### Tuning the transverse strain of Mo3P (I-42m) by strain along [100] under uniaxial stress

At which strain along [100] under uniaxial stress does the transverse strain of Mo3P (I-42m) reach -0.6 %, within 0.1 %? Calculations with MACE-MPA-0 in MACE 0.3.16 answer the question. Calculations are available only at -1.6, -0.8, +0.8 and +1.6 %.

The search begins at -0.8 %, which gives 0.3 %.

The value found up to this point is too high. A crystal that is stretched in one direction usually shrinks across it, so the search moves to +0.8 %, where the result is -0.3 %.

The last two runs, joined by a straight line, point to about +1.60 %. The nearest setting on offer is +1.6 %. It gives -0.6 %.

This meets the target of -0.6 % within the tolerance, which ends the search.